# Finding the strain along [11-20] under uniaxial stress that gives AlN (wurtzite) a chosen minimum direct gap

Using PBEsol in FLEUR MaX-R8.1, we will search for the strain along [11-20] under uniaxial stress at which the minimum direct gap of AlN (wurtzite) comes to 4.021 eV, allowing a deviation of 0.010 eV. You cannot pick any value you like here. Runs are possible at -1.5, -0.75, 0, +0.75 and +1.5 %, and at no other settings.

As a first run, we take 0 %. This gives 4.107 eV. That is too high. With only one run, we do not yet know which way to go, so a second run is made at -1.5 %. It gives 4.212 eV. Next, we draw a straight line through the last two points. It meets the target near +1.23 %, so we run at +1.5 %, the closest setting, and get 3.998 eV. Between 0 % and +1.5 % the result crosses the target. A run at +0.75 %, inside that range, gives 4.053 eV. Neighbouring settings +0.75 % and +1.5 % bracket the target of 4.021 eV, yet neither comes within the tolerance, so no setting works here. Of the two, +1.5 % comes closest, giving 3.998 eV. Drawing a straight line between the two results, we would reach the target at about +1.19 %.